At which strain along [111] under uniaxial stress does the mean nearest-neighbour distance of MgSe (rock salt) come to 2.7101 Å, within 0.0007 Å? This is answered with PBEsol in VASP. Runs are available only at -3, -2, -1 and 0 %.

The first setting is 0 %. It gives 2.7237 Å. The result so far is too high. Since stretching a crystal usually moves its atoms apart, the next setting is −2 %. It gives 2.7146 Å. A linear estimate from the last two runs puts the target near −3.0 %. The closest available setting is −3 %, which gives 2.7105 Å. This is within the tolerance. The search ends here.